# Matching a wanted band gap within a set of crystals of space group P4/mmm

We look for a band gap of 2.974 eV, within 0.200 eV, among 11 crystals of space group P4/mmm. Each candidate is calculated separately. The method is HSEsol, the program VASP 6.6.1. The atomic positions and cells had been relaxed with r2SCAN before these runs.

The table gives the known mean atomic mass of each candidate.

| candidate | mean atomic mass (u) |
|---|---|
| TiAl2PbO6 | 40.50 |
| Ti2SnPb3O9 | 65.34 |
| ZrAl2PbO6 | 44.84 |
| HfAl2PbO6 | 53.56 |
| BaTaNO2 | 72.86 |
| Cd2SeS | 83.96 |
| CuAgBr2 | 82.81 |
| Sn2TeSe | 111.00 |
| NaLaSi2O6 | 31.41 |
| SrZr2PbO6 | 57.33 |
| NaSn2BiO6 | 56.54 |

The mean atomic mass helps us here. In earlier results for crystals of space group P4/mmm, crystals with a higher mean atomic mass mostly had a smaller band gap.

Our first choice is CuAgBr2. The calculated band gap is 1.647 eV. The value is below the target. Next comes Ti2SnPb3O9, whose mean atomic mass is lower at 65.34 u. The result is 2.899 eV. So this is the crystal we were looking for.